## Crystals of space group Cm with a target mean nearest-neighbour distance: a computational search

Among 14 crystals of space group Cm, we seek one with a mean nearest-neighbour distance of 2.5923 Å within 0.0300 Å. The mean nearest-neighbour distance is calculated for one candidate at a time with optB88-vdW in CP2K.

The candidates and their known mean atomic mass are listed as follows.

```
candidate     mean atomic mass (u)
TaSi2C3                      45.53
ZrW3Si5                      87.02
Pd2SiGeS6                    50.59
SiGe                         50.36
Ga2Ge2Te5                   102.52
Si3Ge5                       55.93
Zn2Cd2SeS3                   66.34
AlBAsN                       31.68
HfPt2TeSe3S2                110.81
W3Te5S                      135.73
NbMoS4                       52.85
AlBPN                        20.69
Re4Te7S                     139.17
AlBSbN                       43.39
```

As earlier results for crystals of space group Cm show, candidates whose mean atomic mass is higher usually have a mean nearest-neighbour distance that is larger as well. The search is steered by this trend.

Calculation of the mean nearest-neighbour distance of AlBSbN, the first candidate, gives 1.8816 Å. With the result too low, HfPt2TeSe3S2 is selected for its higher mean atomic mass (110.81 u). Its calculated value is 2.5289 Å. The result being too low, the search proceeds to W3Te5S, whose mean atomic mass of 135.73 u is higher. It returns 2.6183 Å. This crystal is therefore the one sought, and the search ends after three runs.